### Which of the crystals that contain silicon has the wanted density

This entry looks for a density of 6.6 g/cm³, to within 0.1 g/cm³, among 11 crystals that contain silicon, calculating one candidate at a time with PBEsol in GPAW. Candidates and their known mean atomic mass:

| candidate | structure | mean atomic mass (u) |
|---|---|---|
| HfTi2MoSi8 | Pm | 49.57 |
| LaPd2Si | R-3m | 94.96 |
| LuNi2Si2 | I4/mmm | 69.71 |
| SiGeSn2O8 | Cmmm | 38.84 |
| MgZnSi2N4 | Pc | 25.24 |
| CoPtRuSi6 | I4mm | 58.18 |
| WSi2GeO8 | C2/m | 36.72 |
| Ti2VMoSi8 | C222 | 38.94 |
| Ti3PdSi4 | Pm | 45.30 |
| Zr2HfCo6Si6 | C2/m | 58.87 |
| BaIn2Si2 | P4mm | 84.63 |

Earlier results for crystals that contain silicon show that those with a higher mean atomic mass mostly have a higher density. This guides the choice among the candidates.

A first calculation on SiGeSn2O8 returns 6.2 g/cm³. The result lies below the target, so the search moves to a higher mean atomic mass. Ti3PdSi4, at 45.30 u, gives 5.2 g/cm³. Against expectation, Ti3PdSi4 lands further from the target. Clearly mean atomic mass is not the only factor, and the search continues. With the value too low, LuNi2Si2 comes next for its higher mean atomic mass of 69.71 u, and it gives 8.2 g/cm³. The two most recent results, joined by a straight line, point to a mean atomic mass of roughly 56.69 u. CoPtRuSi6, with 58.18 u, is the nearest remaining candidate, and its calculation gave 6.7 g/cm³. This is the crystal we were looking for, so the search stops here.